Using Quantum ESPRESSO 7.5 at the PBEsol level, we searched for the share of Zn replaced by Mg giving Zn2CdO3 (R3) a band gap of 1.31 eV, within 0.07 eV. We can carry out calculations at 0, 25, 50, 75 and 100 %, and at no other settings.

The run at 25 % comes out at 0.47 eV. This falls short of the target. To find the direction, a second run at 0 % was needed, and it gives 0.16 eV.

The last two points, joined by a straight line, meet the target at about 93 %. We used 100 %, the nearest setting, which gives 1.52 eV. A straight line through the last two runs reaches the target at about 85 %. The nearest available setting is 75 %, which gives 1.27 eV. At 75 % the result, 1.27 eV, meets the target. The search needed four runs.